Our question: which of 13 films that contain phosphorus has a minimum direct gap of 0.94 eV, within 0.04 eV? We calculate the minimum direct gap for one candidate at a time, with PBE in VASP.

Before we start, here is the mean nearest-neighbour distance of each candidate, taken from earlier calculations.

| candidate | crystal structure | film | mean nearest-neighbour distance (Å) |
|---|---|---|---|
| AlGaSbP(11-20) | – | 8 Å, Sb at the surface | 2.4356 |
| Al3Ga2As2P3(100) | Imm2 | 7.9 Å | 2.3756 |
| Al3SbAsP(010) | Imm2 | 8.2 Å | 2.4536 |
| GaP(11-20) | wurtzite | 9.7 Å | 2.3540 |
| Al2GaP2N(100) | I-4m2 | 3.7 Å | 2.0759 |
| GaIn2P3(100) | I-4m2 | 8.2 Å | 2.4659 |
| In5As2P2N(11-20) | R3m | 6.2 Å | 2.4576 |
| AlP(110) | zinc blende | 13.5 Å | 2.3605 |
| Ga4As3P(11-20) | R3m | 10.1 Å | 2.4313 |
| Al2SbP(010) | Cm | 10.4 Å | 2.4407 |
| BP(110) | zinc blende | 9.6 Å | 1.9328 |
| AlGa2AsP2(11-20) | P3m1 | 7.9 Å | 2.3738 |
| Al4SbAs2P(11-20) | P3m1 | 4.1 Å | 2.4108 |

Here a rule from films that contain phosphorus helps. As the mean nearest-neighbour distance goes up, the minimum direct gap mostly goes down in these crystals. We choose accordingly. We start with AlP(110). The result is 1.43 eV. Above the target, so the next candidate should have a larger mean nearest-neighbour distance. In5As2P2N(11-20), at 2.4576 Å, gives 0.69 eV. From a straight line through the last two results, we expect the target near a mean nearest-neighbour distance of 2.4248 Å. Among those left, Ga4As3P(11-20) is nearest, with 2.4313 Å. There we get 0.96 eV. Target met. The result for Ga4As3P(11-20) is 0.96 eV. The search took three runs in all.